## Selection by electron affinity from single layers

Among 10 single layers, which one has an electron affinity of 4.099 eV to within 0.040 eV? I find out by calculating candidates one by one with HSEsol, in VASP. Before these calculations I relaxed the crystal structures with a different method, PBE.

The band gap of each candidate is known from earlier calculations and is listed below.

```
candidate,band gap (eV)
As2Se2S,2.71
BAs,1.18
ZrTiPt2S8,1.35
As4SeS5,3.07
BP,1.36
AlN,4.04
Al4Ga2Se3S3,2.81
WMoTe2S2,1.74
ScSb3Te6,1.15
BSb,0.62
```

Among single layers, a larger band gap has mostly gone with a smaller electron affinity in earlier results. I let this guide which candidate to try.

Beginning with As2Se2S, I get 3.513 eV.

Too low. I therefore pick WMoTe2S2, whose band gap is smaller at 1.74 eV, and obtain 3.632 eV.

Since the result lies below the target, I choose a candidate with a smaller band gap. It is ScSb3Te6 (1.15 eV), and the result is 4.402 eV.

From the last two results, a straight line points to a band gap of about 1.38 eV. I take BP, whose band gap of 1.36 eV is the closest remaining, and get 4.093 eV.

So this is the crystal the search was meant to find.